This section searches 12 crystals of space group P6_3/m for one with a density of 9.698 g/cm³, within 0.100 g/cm³, calculating one candidate at a time with MACE-MPA-0 in MACE.

For each candidate, the table gives the known mean atomic mass.

```
candidate  mean atomic mass (u)
YH3O3                        20
Al2P3H3O9                    17
PrH3O3                       27
Ba3FeN3                      73
Sn3N4                        59
Sc2P3H3O9                    19
Y3Cu2                        79
Si3N4                        20
Ge3N4                        39
LaCl3                        61
Ta3Te4                      150
Sb3Te4                      125
```

In earlier results for crystals of space group P6_3/m, those with a higher mean atomic mass were mostly the ones with a higher density. This is used to pick the next candidate.

First comes PrH3O3, whose density comes out as 4.492 g/cm³. The next candidate, Sb3Te4, has a higher mean atomic mass (125 u), as the last result was too low. It gives 5.993 g/cm³. Too low. Moving to a higher mean atomic mass, the next choice is Ta3Te4 (150 u), which yields 9.674 g/cm³. The target of 9.698 g/cm³ is met within the tolerance by this crystal, and no further candidates are needed.